Which of 11 crystals that contain bismuth has a maximum zone-centre phonon frequency without LO shift of 796.6 cm⁻¹, within 30.0 cm⁻¹? To answer this, the maximum zone-centre phonon frequency without LO shift is calculated for one candidate at a time with MACE-MPA-0 in MACE 0.3.16.

For each candidate, the volume per atom is known from earlier calculations and is given here.

| candidate | structure | volume per atom (Å³) |
|---|---|---|
| BiPSe2O2 | Cmmm | 19.42 |
| Li2GaBiO4 | P-3m1 | 14.16 |
| LuIn2BiO6 | P-3m1 | 14.78 |
| InBiC3N6 | R3c | 15.98 |
| AuPdSn6Bi2 | C2 | 26.60 |
| KZr2BiO6 | C2/m | 18.93 |
| YBi | rock salt | 32.00 |
| KZr2BiO6 | Pmm2 | 15.10 |
| LaAl2BiO6 | P-3m1 | 13.39 |
| NaBiO2 | C2/m | 17.93 |
| FeIrBi2O6 | P4mm | 13.89 |

Previous results show a trend within crystals that contain bismuth: a larger volume per atom mostly goes with a lower maximum zone-centre phonon frequency without LO shift. The search uses this to choose.

The search starts with AuPdSn6Bi2, whose maximum zone-centre phonon frequency without LO shift is found to be 127.9 cm⁻¹. The value is below the target. Moving to a smaller volume per atom, the search turns to BiPSe2O2 (19.42 Å³), which gives 643.1 cm⁻¹. A straight line through the last two results places the target at a volume per atom of about 17.28 Å³. Of the remaining candidates, NaBiO2 comes closest (17.93 Å³), and it gives 497.1 cm⁻¹. For NaBiO2, the result departs from the target instead of approaching it, so the volume per atom alone does not decide the outcome. The search goes on. Because the last result is too low, LuIn2BiO6 is chosen next for its smaller volume per atom, 14.78 Å³. It yields 603.6 cm⁻¹. Too low a result leads to LaAl2BiO6, a candidate with a smaller volume per atom (13.39 Å³). The calculation gives 810.3 cm⁻¹. This crystal is therefore the one sought, and the search ends.